Which of 8 crystals that contain aluminium has a minimum direct gap of 2.44 eV, within 0.10 eV? We calculate the minimum direct gap one candidate at a time with B3LYP in VASP. The structures come from a prior relaxation with PBEsol.

We start from the known mean atomic mass of all candidates:

| candidate | structure | mean atomic mass (u) |
|---|---|---|
| AlBAs2 | P-4m2 | 46.91 |
| AlGaInN3 | P3m1 | 42.26 |
| YScAlN3 | P3m1 | 33.81 |
| Sc2AlGaO6 | Cm | 28.26 |
| AlAs | zinc blende | 50.95 |
| ZnAlInO4 | R3m | 38.74 |
| AlIn2P3 | P3m1 | 58.26 |
| Y2ScAlO6 | P-6m2 | 34.57 |

We let earlier results guide the choice: for crystals that contain aluminium, the minimum direct gap is mostly smaller where the mean atomic mass is higher.

First we compute YScAlN3 and find a minimum direct gap of 3.06 eV. Since the value is too high, we choose ZnAlInO4, with a higher mean atomic mass of 38.74 u, and obtain 3.97 eV. This result for ZnAlInO4 departs from the target despite its mean atomic mass, so the rule of thumb has limits. The search goes on. We need a higher mean atomic mass and take AlAs, with 50.95 u. It returns 3.25 eV. That is too high, so we take a crystal with a higher mean atomic mass: AlIn2P3, with 58.26 u. It gives 2.45 eV. The result satisfies the target 2.44 eV, so the search ends here. It takes four runs.